There are 8 crystals of space group Fm-3m to choose from, and the aim is a density of states near the Fermi level of 0.215 states/eV per atom, within 0.020 states/eV per atom. Each candidate's density of states near the Fermi level is computed separately at the PBEsol level in SIESTA. For each candidate the volume per atom has been computed before, and the results are set out here.

```
candidate,volume per atom (Å³)
Rb2NbCl6,25.98
Ba2TiNbO6,13.12
Li3La,25.48
InAu3,18.30
TlPb3,30.50
CdAu3,17.81
GaPb3,28.31
InPb3,29.79
```

Which candidate to try is decided with reference to crystals of space group Fm-3m, for which earlier work shows that a larger volume per atom is mostly accompanied by a higher density of states near the Fermi level.

1. The first candidate is TlPb3, whose density of states near the Fermi level comes out at 0.598 states/eV per atom.
2. The value lies above the target, and Li3La, whose volume per atom of 25.48 Å³ is smaller, is tried next. The result is 1.190 states/eV per atom.
3. Against expectation, Li3La lies further from the target than before, which shows that the volume per atom alone does not decide the outcome. We proceed with the search. The next candidate, CdAu3, has a smaller volume per atom, namely 17.81 Å³, since the last result was too high. Its value is 0.270 states/eV per atom.
4. Being too high, the result points towards a smaller volume per atom. The choice falls on Ba2TiNbO6 (13.12 Å³), which gives 0.211 states/eV per atom.

This is the crystal that was looked for, and no further candidates need be examined.